# Steering the volume per atom of SnC (zinc blende) with the share of Sn replaced by Si

At what share of Sn replaced by Si does the volume per atom of SnC (zinc blende) reach 12.709 Å³, within 0.300 Å³? Calculations with PBEsol in VASP 6.6.1 answer the question. The calculations could be run only at 0, 25, 50, 75 and 100 %.

A first run at 75 % returns 11.566 Å³. The value is too low. One run cannot tell us the direction, so we try 50 % next. The result is 12.883 Å³. This result is close enough to the target of 12.709 Å³. The search is over after two runs.